Among 14 crystals of four elements, one with a Young's modulus of 74.66 GPa, within 2.00 GPa, is sought. Each candidate gets its own Stillinger-Weber calculation in LAMMPS.

Volume per atom of each candidate, from earlier calculations:

```
candidate            volume per atom (Å³)
ZnCd4HgS6 (Pm)                      23.98
Zn3Hg3TeSe5 (P31m)                  26.28
Zn6Te4SeS (C222)                    25.99
Cd6Te2Se3S (Cm)                     29.14
Cd4Te2SeS (Amm2)                    29.93
Zn5Te2SeS2 (R3m)                    23.93
Cd3Hg3Te4Se2 (P3m1)                 31.67
Cd8Te3Se4S (R3m)                    29.55
Cd3TeSeS (Cc)                       28.61
ZnHg2Te2Se (Imm2)                   29.83
Zn3CdHg2S6 (P1)                     22.29
ZnCd6HgSe8 (P1)                     27.08
Zn3Cd2TeS4 (Imm2)                   23.36
Cd3HgSeS3 (Pm)                      25.58
```

Among crystals of four elements, a larger volume per atom has mostly gone with a lower Young's modulus in earlier results, so that guides which candidate to try.

Starting with Cd6Te2Se3S: 69.28 GPa. To raise the result, the next crystal has a smaller volume per atom: ZnCd6HgSe8, at 27.08 Å³. Its calculation gives 75.33 GPa. The search ends here, with this crystal as the answer.